**A search among crystals of space group Pm for a specified mean nearest-neighbour distance**

Among 14 crystals of space group Pm, a crystal with a mean nearest-neighbour distance of 2.396 Å, within 0.030 Å, is sought. The candidates are calculated individually with PBEsol in the unnamed code.

For all candidates, the mean atomic mass is available in advance, as follows.

| candidate | mean atomic mass (u) |
|---|---|
| Ti4GeSn2C | 64.2 |
| AlIn2PN2 | 52.6 |
| Mg3CdTe4 | 87.0 |
| Al2Ga4Sb3P3 | 65.9 |
| Al3GaP4 | 34.3 |
| Ni4CuAgSn2 | 80.5 |
| Ni2Pd2SiGe3 | 72.0 |
| VNi3Si4 | 42.4 |
| Zn3Pt3Ge2 | 115.8 |
| Ta3NbO10 | 56.8 |
| WSiO5 | 41.7 |
| Mg8TeSeS6 | 37.1 |
| Al4Ga4As5N3 | 50.2 |
| Si7Ge | 33.7 |

Earlier results for crystals of space group Pm show that those with a higher mean atomic mass mostly also have a larger mean nearest-neighbour distance. This relation guides the choice of the next candidate.

The first result, for VNi3Si4, is 2.328 Å. Since the value falls short of the target, the next candidate has a higher mean atomic mass. This is AlIn2PN2 (52.6 u), which yields 2.109 Å. Against expectation, AlIn2PN2 gives a value further from the target. Mean atomic mass evidently does not decide the outcome alone, and the search proceeds. Since the value falls short of the target, the next candidate has a higher mean atomic mass. This is Ni4CuAgSn2 (80.5 u), which yields 2.568 Å. Drawing a straight line through the last two points gives a mean atomic mass of approximately 70.0 u. Among the candidates not yet calculated, Ni2Pd2SiGe3 (72.0 u) is nearest, and it gives 2.383 Å. This candidate satisfies the target within the tolerance, which completes the search after four runs.